Pressure required for a target maximum zone-centre phonon frequency without LO shift in AlRh (CsCl type)

At which pressure does the maximum zone-centre phonon frequency without LO shift of AlRh (CsCl type) come to 307.7 cm⁻¹, within 2.0 cm⁻¹? Calculations with LDA in SIESTA are used to answer this. Results can be obtained for 0, 1.5, 3 and 6 GPa, and for no setting in between or beyond.

At 0 GPa, the first calculation gives 295.6 cm⁻¹.
Starting from an extreme setting gave a value that is too low. That leaves settings on one side only, and the next run, with 1.5 GPa, gives 300.0 cm⁻¹.
Fitting a straight line to the last two results puts the target near 4.1 GPa. The run is made at 3 GPa, the nearest available setting, giving 304.6 cm⁻¹.
Continuing in the same direction, the next run is at 6 GPa and yields 312.7 cm⁻¹.
The target of 307.7 cm⁻¹ lies between the results for the neighbouring settings 3 GPa and 6 GPa. Neither result is within the tolerance, so the search ends without a match. The closest is 3 GPa at 304.6 cm⁻¹, and linear interpolation places the target near 4.1 GPa.